# AlGa5P6 (P3m1): the biaxial strain in the (0001) plane required for a given minimum direct gap

Calculations with LDA in PySCF were used to find the biaxial strain in the (0001) plane at which AlGa5P6 (P3m1) has a minimum direct gap of 1.247 eV, within 0.020 eV. The crystal structures had been relaxed with PBE before these calculations were made. Only -1, -0.5, 0, +0.5 and +1 % are available as settings for these runs.

A first run was made at 0 % and gave 1.176 eV. Too low a value was obtained, and one run does not show which way to go. A second run at -0.5 % gave 1.253 eV. The tolerance is met by this value, so the search was concluded.